## Screening of crystals that contain tin by maximum zone-centre phonon frequency without LO shift

Task: among 10 crystals that contain tin, find one with a maximum zone-centre phonon frequency without LO shift of 323.49 cm⁻¹ ± 20.00 cm⁻¹. Candidates are calculated one by one with PET-OMAD-S in UPET. For reference, the mean nearest-neighbour distance of each candidate, known from previous calculations, is tabulated here.

<table>
<tr><th>candidate</th><th>structure</th><th>mean nearest-neighbour distance (Å)</th></tr>
<tr><td>Li2Ga2SnAs</td><td>P3m1</td><td>2.71</td></tr>
<tr><td>Ge3Sn3N8</td><td>Pm</td><td>1.89</td></tr>
<tr><td>Ge9Sn</td><td>R3m</td><td>2.47</td></tr>
<tr><td>Cs2CdSnCl6</td><td>P4/mmm</td><td>2.84</td></tr>
<tr><td>Si2GeSn3N8</td><td>C2</td><td>1.81</td></tr>
<tr><td>Ge2SnPb2</td><td>R3m</td><td>2.70</td></tr>
<tr><td>Y3SnC</td><td>Pm-3m</td><td>2.62</td></tr>
<tr><td>MoSnSe4</td><td>I-4</td><td>2.40</td></tr>
<tr><td>ZrPdSn</td><td>half-Heusler</td><td>2.73</td></tr>
<tr><td>LiZnPtSn</td><td>F-43m</td><td>2.72</td></tr>
</table>

For crystals that contain tin, a larger mean nearest-neighbour distance has mostly been found together with a lower maximum zone-centre phonon frequency without LO shift in earlier results. The next candidate was selected on this basis. The search begins with Cs2CdSnCl6, which gives 240.06 cm⁻¹. This is too low, so a crystal with a smaller mean nearest-neighbour distance is taken next: LiZnPtSn, with 2.72 Å. It gives 333.11 cm⁻¹. This result meets the target of 323.49 cm⁻¹, so the crystal sought has been found, after two runs.